**Matching a target mean nearest-neighbour distance of PbTe (rock salt) through adjustment of the biaxial strain in the (110) plane**

At which biaxial strain in the (110) plane does the mean nearest-neighbour distance of PbTe (rock salt) come to 3.266 Å, within a tolerance of 0.003 Å? Calculations with PBE, carried out in VASP 6.6.1, are used to answer this. Runs were possible at -1.5, -1, -0.5 and 0 % only, and the discussion below is confined to these settings.

The search begins at 0 %, where the result is 3.285 Å.

At -1 %, the calculation gives 3.252 Å. This setting was selected because the preceding value was too high and because stretching a crystal usually moves its atoms apart.

A linear estimate based on the last two runs places the target near -0.58 %. The closest setting that can be used is -0.5 %, and there the result is 3.268 Å.

This is sufficiently close to the target value of 3.266 Å, and the search ends here.

For reference, the following table lists every run in the sequence in which it was performed.

| strain (%) | mean nearest-neighbour distance (Å) |
|---|---|
| 0 | 3.285 |
| -1 | 3.252 |
| -0.5 | 3.268 |